Calculations with PBEsol in VASP 6.6.1 are used to find, among 14 films that contain aluminium, one whose electron affinity is 4.5 eV within 0.1 eV. Candidates are taken one at a time.

For each candidate, the band gap is already known from previous calculations and is tabulated below.

| candidate | crystal structure | film | band gap (eV) |
|---|---|---|---|
| AlBN2(11-20) | P3m1 | 7.1 Å | 2.5 |
| AlAs(11-20) | wurtzite | 6.0 Å | 0.9 |
| AlGa2As3(100) | Imm2 | 6.0 Å | 0.2 |
| Al4PN3(11-20) | P3m1 | 6.5 Å | 1.4 |
| Al2CS(11-20) | R3m | 6.9 Å | 1.1 |
| ZnAlSbTe(11-20) | R3m | 8.7 Å | 1.2 |
| Al2GaInP4(11-20) | R3m | 5.9 Å | 0.5 |
| AlB3N4(11-20) | P3m1 | 6.7 Å | 2.3 |
| Al2GaSb3(100) | Imm2 | 8.7 Å | 0.6 |
| Al2In3Sb4As(11-20) | R3m | 8.9 Å | 0.8 |
| Al4SbAs3(010) | Cm | 4.1 Å | 1.7 |
| AlGaS3(100) | C2/m | 7.6 Å | 0.7 |
| Al2B2PN3(010) | Cm | 4.0 Å | 0.6 |
| AlAuO2(11-20) | R-3m | 4.3 Å | 0.8 |

In earlier results for films that contain aluminium, a smaller electron affinity was mostly found where the band gap was larger. This relation, limited to films that contain aluminium, is used to select candidates.

First, Al2GaInP4(11-20) is calculated, giving an electron affinity of 5.0 eV.

Since the result exceeds the target, AlAs(11-20) is chosen next for its larger band gap of 0.9 eV. Its value is 4.5 eV.

AlAs(11-20) meets the target with 4.5 eV.